Finding the strain along [010] under uniaxial stress that gives HgSnTeSe (Pmm2) a chosen mean nearest-neighbour distance

The question here is at which strain along [010] under uniaxial stress the mean nearest-neighbour distance of HgSnTeSe (Pmm2) reaches 2.894 Å, within 0.003 Å. We answer it with PBE+D3(BJ) calculations in VASP. Keep in mind that runs are possible only at 0, +1.5, +3 and +4.5 %, and at no other setting.

Starting at 0 %, we get 2.870 Å. The value so far is too low. We know that stretching a crystal usually moves its atoms apart, so the next setting should be on the side this points to. That is +1.5 %, and it gives 2.893 Å. Close enough, so no further runs are needed.